Which of 13 crystals of space group P-3m1 has a maximum zone-centre phonon frequency without LO shift of 125 cm⁻¹, within 30 cm⁻¹? This is answered by calculating the maximum zone-centre phonon frequency without LO shift of one candidate at a time, with SevenNet-l3i5 in SevenNet. For every candidate, the mean atomic mass is already known. It is given in the following table.

```
candidate   mean atomic mass (u)
LaYAl2O6                    37.8
RbAgBr2                     88.3
In2AuSb2                   134.0
Ta7CrN8                     89.4
Co2IrSi6                    53.2
Pt2Si3                      94.9
Rb3Ta2NbO9                  57.0
Li2MnO2                     20.2
HfV2C3                      52.7
CoCu3Sn4                    90.6
AlGa2InO6                   37.7
Sc2GaInSe6                  74.8
Ag3Bi2SbO6                  79.9
```

Within crystals of space group P-3m1, previous results show an opposite trend between the two properties: as the mean atomic mass increases, the maximum zone-centre phonon frequency without LO shift mostly decreases. The next candidate is chosen with this in mind. The search starts with Li2MnO2, whose maximum zone-centre phonon frequency without LO shift turns out to be 539 cm⁻¹. To bring the result down, the search picks a crystal with a higher mean atomic mass: Sc2GaInSe6 (74.8 u). It gives 271 cm⁻¹. By a linear estimate from the last two results, the target corresponds to a mean atomic mass near 104.5 u. The closest remaining candidate is Pt2Si3 (94.9 u), which yields 314 cm⁻¹. Against the rule of thumb, the result moved away from the target with Pt2Si3. The mean atomic mass does not account for everything, so the search goes on. To bring the result down, the search picks a crystal with a higher mean atomic mass: In2AuSb2 (134.0 u). It gives 135 cm⁻¹. With this result the search is complete. It took four runs in total.